# The biaxial strain in the (0001) plane at which GaAlP2 (R3m) reaches a target density

For GaAlP2 (R3m), the biaxial strain in the (0001) plane is to be found at which the density comes to 3.25 g/cm³ ± 0.01 g/cm³. Each setting is calculated with CHGNet 0.3.0 in the chgnet package. Calculations are available only at the following settings: -3.6, -2.4, -1.2 and 0 %.

The first run, at 0 %, gives 3.15 g/cm³. So far the result is too low. It is known that stretching a crystal usually lowers its density. The search therefore continues with -1.2 %, and the calculation returns 3.18 g/cm³. A linear estimate from the last two points puts the target near -4.0 %, so the run is made at -3.6 %, the closest setting available, and gives 3.25 g/cm³. This value satisfies the tolerance, so the protocol stops at this point.